We search 12 crystals that contain tin for one with a minimum direct gap of 3.11 eV to within 0.10 eV. Candidates are calculated one after another using LDA in VASP. The geometries were taken from a preceding relaxation with PBE. The table below lists the known mean atomic mass of every candidate.

<table>
<tr><th>candidate</th><th>mean atomic mass (u)</th></tr>
<tr><td>Ge2SnTe3 (Cm)</td><td>107.8</td></tr>
<tr><td>Sr3Ti2SnO9 (P4/mmm)</td><td>41.4</td></tr>
<tr><td>Ba2Sn3PbO9 (P4/mmm)</td><td>65.5</td></tr>
<tr><td>Si2GeSn3N8 (Pm)</td><td>42.6</td></tr>
<tr><td>Si2GeSnO8 (C2)</td><td>31.3</td></tr>
<tr><td>SnS (Pnma)</td><td>75.4</td></tr>
<tr><td>Ge3Sn2Te5 (C2/m)</td><td>109.3</td></tr>
<tr><td>Si2Sn (C2/m)</td><td>58.3</td></tr>
<tr><td>ZrSn3O8 (P2)</td><td>47.9</td></tr>
<tr><td>Si7Ge8Sn (Cm)</td><td>56.0</td></tr>
<tr><td>HfTi2SnO8 (P2)</td><td>43.4</td></tr>
<tr><td>Si2SnO6 (C2)</td><td>30.1</td></tr>
</table>

In crystals that contain tin, as earlier results show, those with a higher mean atomic mass mostly have a smaller minimum direct gap. The search is directed accordingly.

Starting with Sr3Ti2SnO9, we obtain a minimum direct gap of 2.10 eV.

Because this is too low, the search moves to Si2SnO6, a crystal with a lower mean atomic mass of 30.1 u. Its result is 3.27 eV.

The last two results define a straight line that reaches the target at a mean atomic mass of about 31.6 u. The nearest candidate still available is Si2GeSnO8, with 31.3 u, and its result is 3.14 eV.

The search thus ends with this crystal, which meets the target within the tolerance.